## Finding the thickness of a film with (110) faces that gives BN (zinc blende) a chosen surface energy

At which thickness of a film with (110) faces does the surface energy of BN (zinc blende) reach 2.804 J/m², within 0.008 J/m²? We answer this with PBE calculations in VASP 6.6.1. The setting must come from the list 3.8, 6.4, 9 and 11.5 Å, as these are the only values at which a run is possible.

The first run, at 11.5 Å, gives 2.782 J/m². With the first run at the outermost setting and its value too low, all remaining settings lie on a single side. The calculation therefore continues with 9 Å, which yields 2.784 J/m². The direction is correct, yet the step falls short. The next run, at 6.4 Å, lies further on and yields 2.805 J/m². Here the result reaches the target of 2.804 J/m² within the tolerance, and the search ends.